For HfNbN2 (P-6m2), we search for the thickness of a film with (11-20) faces at which the mean nearest-neighbour distance equals 2.07 Å within 0.01 Å. All runs use PET-OMat-S in UPET. Runs are possible at 4.6, 6.1, 7.6 and 9.1 Å, and at no other setting.

We begin with 6.1 Å. The result is 2.11 Å. Since the value is too high and the direction unknown, we add a run at 9.1 Å. It returns 2.15 Å. That moves away from the target, so the next run is at 4.6 Å, in the opposite direction, and yields 2.07 Å. With this run the target 2.07 Å is met within the tolerance. The search is complete after three runs.